## BP (P6_3/mmc): electron affinity against number of layers

Question: at which number of layers does the electron affinity of BP (P6_3/mmc) reach 4.91 eV, within 0.05 eV? Calculations with rev-vdW-DF2 in Quantum ESPRESSO answer it. Runs are possible only at 1, 2, 3 and 5 layers.

First run at 3 layers: 5.14 eV. This is above the target. With a single run the direction is unclear, so 1 layer is tried next: 4.33 eV. Since the results at 1 layer and 3 layers bracket the target, 2 layers is tried next and gives 4.91 eV. The target, 4.91 eV, is reached within tolerance, so the search ends here after three runs.